For Al3AsP2 (P3m1), the pressure is sought at which the band gap comes to 1.12 eV (within 0.01 eV). Calculations with PBEsol in FLEUR were used for this. Only a fixed set of settings can be used for the runs, namely 0, 1, 2 and 4 GPa.

The first run, at 0 GPa, gives 1.22 eV. The first run was made at an extreme of the available settings, and its result was too high. Only settings on one side therefore remain, so 1 GPa was tried next. This gave 1.20 eV. A linear estimate from the last two runs puts the target at about 5.0 GPa. The closest setting available, 4 GPa, was used and gives 1.12 eV. The target of 1.12 eV is thus met within tolerance, and the search stops here.